# Crystals that contain sulfur with a specified bulk modulus

This section searches 13 crystals that contain sulfur for a bulk modulus of 19.8 GPa within 3.0 GPa, calculating one candidate after another with PET-OMat-S in UPET.

Known volume per atom of the candidates (earlier calculations):

| candidate | structure | volume per atom (Å³) |
|---|---|---|
| AlGaIn2Se4S2 | P1 | 22.93 |
| Zn3Cd3TeSe3S2 | P31m | 26.38 |
| Cd2TeS | P3m1 | 31.04 |
| ZnIn2S4 | Aem2 | 24.95 |
| Zn2CdHgS4 | P1 | 23.19 |
| AuIrS2 | R-3m | 19.64 |
| Na2LiCuS2 | P-6m2 | 18.09 |
| ZnHgS2 | P6_3mc | 23.42 |
| Cd3HgTe2S2 | P3m1 | 31.22 |
| Mg3Zn2CdS6 | P3m1 | 22.62 |
| K2S | antifluorite | 34.74 |
| Mg6Te2SeS3 | P3m1 | 27.18 |
| MoCS | Cmc2_1 | 11.84 |

The choice is guided by earlier results for crystals that contain sulfur, in which a larger volume per atom was mostly accompanied by a lower bulk modulus.

The first candidate is Cd2TeS, with a bulk modulus of 41.6 GPa. Since the value lies above the target, K2S is chosen for its larger volume per atom of 34.74 Å³. It yields 19.6 GPa. This crystal is the one sought, and the search ends after two runs.